At which biaxial strain in the (001) plane does the maximum atomic spin moment of MnS2 (Pnnm) reach 1.55 μB, within 0.03 μB? We answer this with PBE calculations in Quantum ESPRESSO 7.5. The calculations are limited to a fixed set of settings, namely 0, +1.5, +3 and +4.5 %.

The first run, at +1.5 %, gives 1.34 μB.

This is too low, and a single run does not show which way to go, so a second run follows at +3 %. It gives 1.45 μB.

A linear estimate from the last two results puts the target near +4.4 %. We therefore run at +4.5 %, the closest available setting, and obtain 1.62 μB.

No available setting works here. The neighbouring settings +3 % and +4.5 % bracket the target of 1.55 μB, yet both miss it by more than the tolerance. The closest result comes from +4.5 %, at 1.62 μB. Drawing a straight line between the two results puts the target at roughly +3.9 %.